Picking a crystal by its maximum zone-centre phonon frequency without LO shift from crystals of the Cu3Au type

The goal is a maximum zone-centre phonon frequency without LO shift of 361 cm⁻¹, to within 8 cm⁻¹, among 12 crystals of the Cu3Au type. Candidates are calculated one after another with r2SCAN in GPAW 26.7.0.

The table gives the known mean atomic mass of every candidate.

| candidate | mean atomic mass (u) |
|---|---|
| LiIn3 | 87.85 |
| GaIr3 | 161.60 |
| CaPb3 | 165.42 |
| TaW3 | 183.12 |
| YGa3 | 74.52 |
| Ti3Cu | 51.79 |
| Co3Pt | 92.97 |
| NbRh3 | 100.41 |
| Al3Rh | 45.96 |
| LuGa3 | 96.03 |
| Zn3Sn | 78.71 |
| TiAl3 | 32.20 |

In earlier results for crystals of the Cu3Au type, mean atomic masses and maximum zone-centre phonon frequencies without LO shift mostly move in opposite directions: a higher mean atomic mass, a lower maximum zone-centre phonon frequency without LO shift. The selection follows this trend. First run: LiIn3, giving 221 cm⁻¹. Too low, so next comes a crystal with a lower mean atomic mass: TiAl3, at 32.20 u. It gives 362 cm⁻¹. It meets the target 361 cm⁻¹, and the search ends with this crystal.